We search for the share of Co replaced by Ni that brings the volume per atom of ZrHfCo4Si4 (Cmmm) to 13.185 Å³. The tolerance is 0.010 Å³. All runs use PBEsol in VASP 6.6.1. Calculations can be done for 0, 25, 50, 75 and 100 % and for no other setting.

At 0 %, the first run yields 13.055 Å³. The first run at an extreme setting gave a value that was too low. This leaves settings on one side only. We therefore try 50 %. The result is 13.192 Å³. This is close enough to the target of 13.185 Å³. The search is complete. Between the runs, the interpolated setting for exactly 13.185 Å³ is about 47.4 %.